Among 11 crystals that contain fluorine, we look for one with a maximum zone-centre phonon frequency without LO shift of 1256.48 cm⁻¹ within 40.00 cm⁻¹. PBE calculations in VASP handle one candidate after the other.

The following table lists the mean nearest-neighbour distance for each candidate, taken from earlier calculations.

| candidate | structure | mean nearest-neighbour distance (Å) |
|---|---|---|
| Pb2BrClF2 | P4mm | 2.7615 |
| Cu2NF | P-4m2 | 1.9611 |
| NaHF2 | R-3m | 1.4470 |
| MgF2 | rutile | 2.0097 |
| KBe2BO3F2 | R32 | 1.6118 |
| LiFeF4 | Cmmm | 1.9606 |
| BaIF | P4/nmm | 3.0093 |
| BaSnF6 | R-3 | 2.0808 |
| K2SiF6 | Fm-3m | 1.9916 |
| BaGeF6 | R-3m | 1.9624 |
| NaMgF3 | cubic perovskite | 2.1356 |

In earlier results, crystals that contain fluorine whose mean nearest-neighbour distance is larger mostly show a maximum zone-centre phonon frequency without LO shift that is lower. The choice of candidates relies on this.

1. First, we calculate BaGeF6 and obtain 577.52 cm⁻¹.
2. Since the value is too low, we move to a smaller mean nearest-neighbour distance and calculate NaHF2 (1.4470 Å), which yields 1567.90 cm⁻¹.
3. A straight line through the last two results puts the target at a mean nearest-neighbour distance of about 1.6091 Å. Among the remaining candidates, KBe2BO3F2 comes nearest (1.6118 Å), and it gives 1273.02 cm⁻¹.

This crystal meets the target, and the search ends.